This section searches for the strain along [001] under uniaxial stress that gives In3AsP2 (Cc) a uniaxial stress of -0.86 GPa, with a tolerance of 0.08 GPa. All runs use PBEsol, as implemented in Quantum ESPRESSO 7.5. The available settings are limited to -1, -0.5, +0.5 and +1 %.

The first run, at +0.5 %, gives 0.41 GPa. It is known that more stretching needs more tensile stress. With the value so far too high, the search moves to -0.5 %, which yields -0.41 GPa. A linear estimate from the last two runs places the target near -1.05 %. The closest setting that can be run is -1 %, and it gives -0.82 GPa. With this result inside the tolerance, the search is complete after three runs.

Each run described above appears in the table below, in the order in which it was made.

| strain (%) | uniaxial stress (GPa) |
|---|---|
| 0.5 | 0.41 |
| -0.5 | -0.41 |
| -1 | -0.82 |